# Biaxial strain in the (10-10) plane needed to reach a target density in HfMoN2 (P-6m2)

The task is to find the biaxial strain in the (10-10) plane at which HfMoN2 (P-6m2) has a density of 11.699 g/cm³, to within 0.010 g/cm³. The calculations use PET-MAD-S 1.6 in UPET. For this question, results exist at -2.25, -1.5, -0.75 and 0 % only.

At 0 %, the starting point, the result is 11.470 g/cm³.

Because stretching a crystal usually lowers its density, a result that is too low tells us which side to search on. The next run uses -1.5 % and gives 11.623 g/cm³.

A straight line through the last two runs reaches the target at about -2.25 %. The nearest available setting is -2.25 %, which gives 11.705 g/cm³.

This is within the tolerance, so the search ends here.